### Screening of crystals of space group Im-3m for a target shear modulus

To identify a crystal with a shear modulus of 90 GPa (tolerance 4 GPa) among 10 crystals of space group Im-3m, candidates were calculated sequentially with PET-OMAD-S in UPET. Values of volume per atom for each candidate, from earlier calculations, are listed below.

| candidate | volume per atom (Å³) |
|---|---|
| V3Rh12Sb | 13.62 |
| Cs4IBr3 | 40.17 |
| TiRu4Si3 | 12.63 |
| Al4Co3Os | 11.90 |
| Al4Ni3Pt | 12.52 |
| ScTi3Ru4 | 14.46 |
| Al4NiOs3 | 13.07 |
| AlRu4Ge3 | 13.29 |
| Ti4BeRu3 | 13.85 |
| TeSe3 | 23.87 |

For crystals of space group Im-3m, earlier results indicate that a larger volume per atom mostly goes with a lower shear modulus. The next candidate is chosen on this basis.

1. Starting with Cs4IBr3, the result is 8 GPa.
2. Too low. Moving to a smaller volume per atom, the next run is ScTi3Ru4 (volume per atom 14.46 Å³), with a result of 90 GPa.

The crystal therefore matches the target, and no further candidates are needed.